# Adjusting share of O replaced by S to reach a target formation energy in LiO (P6_3/mmc)

Calculations with PBE in Quantum ESPRESSO are used to find at which share of O replaced by S the formation energy of LiO (P6_3/mmc) equals −1.00 eV/atom, within 0.02 eV/atom. Calculations are available only at 0, 25, 50, 75 and 100 %.

Starting at 100 %, the result is −0.95 eV/atom.

At the first setting, which lies at the edge of the range, the value was too high. The search continues on the only side left, with 75 %, and the result is −1.01 eV/atom.

The target is reached within the tolerance, and the search finishes here.

An interpolation between runs places exactly −1.00 eV/atom at about 79.2 %.